## Matching the ionisation energy of PbBr2 (single layer) to a goal through the share of Br replaced by Cl

At what share of Br replaced by Cl does the ionisation energy of PbBr2 (single layer) come to 7.11 eV, within 0.02 eV? Calculations with PBE in VASP answer this. The available settings are limited to 0, 33.3, 50, 83.3 and 100 %.

At 100 %, the first calculation yields 7.35 eV. The value from the first run, made at one end of the range of settings, is too high. The remaining candidates all lie on one side of it. Taking 50 % next, we get 7.14 eV. The change helped but fell short, so we continue in the same direction to 33.3 %, which yields 7.10 eV. That is within the tolerance, so the search ends here. If we interpolate between the runs, the value would be exactly 7.11 eV at roughly 37.5 %.

To close this part, the table below shows each of the runs in turn, in the order they were made.

```
share replaced (%),ionisation energy (eV)
100,7.35
50,7.14
33.3,7.10
```